### Tuning the band gap of GaInS2 (R3m) by number of layers

At which number of layers does GaInS2 (R3m) have a band gap of 1.642 eV, within 0.060 eV? We answer this question with HSE06@PBE calculations in GPAW 26.7.0. We first relax all structures with PBE+D3(BJ) and then carry out the calculations on them. Only the settings 1, 2, 3 and 4 layers are open to us for calculations.

The first run, at 3 layers, gives 1.925 eV. Because the result is too high and one run gives no direction, we add a run at 1 layer, which yields 2.861 eV. The last step goes in the wrong direction, so we try 4 layers, on the other side. This gives 1.674 eV. Since the value is within the tolerance, the search ends.